We vary the thickness of a film with (11-20) faces for Al3GaP2N2 (P3m1). The goal is an ionisation energy of 6.0 eV, within 0.1 eV. The calculations use r2SCAN in the unnamed code. Only a fixed set of settings is available. These are 3.5, 5.2, 7 and 8.7 Å.

The first setting tried is 8.7 Å. It yields 5.3 eV. The first run was made at an extreme setting. Its result was too low. That leaves only the settings on one side. The next choice is 7 Å, which gives 5.5 eV. The step went in the right direction. It was not large enough. At 5.2 Å we get 5.6 eV. The direction was right, but the step was too small. The next run is at 3.5 Å. The result is 6.0 eV. This result matches 6.0 eV within the tolerance. So the search is complete.